Which of 13 films that contain indium has a surface energy of 0.438 J/m², within 0.050 J/m²? We calculate the surface energy one candidate at a time with PBEsol in GPAW.

For each candidate, the mean nearest-neighbour distance from earlier calculations is as follows.

```
candidate           crystal structure    film  mean nearest-neighbour distance (Å)
AlGa3In2As6(10-10)               P31m  18.4 Å                                2.478
GaIn2Sb3(010)                    Imm2  13.5 Å                                2.713
InI(010)                         Cmcm   6.2 Å                                3.181
InAlN2(010)                    Pmc2_1   5.8 Å                                1.918
LiInS2(11-20)                     R3m   7.5 Å                                2.451
In2CS(11-20)                     P3m1   3.8 Å                                2.194
GaInBi2(001)                    P-4m2   9.6 Å                                2.972
InFeCo2(110)                  Heusler   6.2 Å                                2.479
Al3InAs4(100)                  I4/mmm   8.1 Å                                2.589
InAuTe2(11-20)                   P3m1   4.5 Å                                2.670
Al2In3As5(100)                   Imm2   4.2 Å                                2.483
InTe(010)                        C2/m   6.7 Å                                2.761
Li3GaIn(11-20)                    R3m   6.8 Å                                2.726
```

Past results for films that contain indium point the way: a larger mean nearest-neighbour distance has mostly come with a lower surface energy, and the choice follows from that.

First up is GaInBi2(001), with a surface energy of 0.292 J/m². Too low a value calls for a smaller mean nearest-neighbour distance. The candidate InTe(010), with 2.761 Å, is calculated next and gives 0.455 J/m². That fits the target of 0.438 J/m², so this crystal is the answer.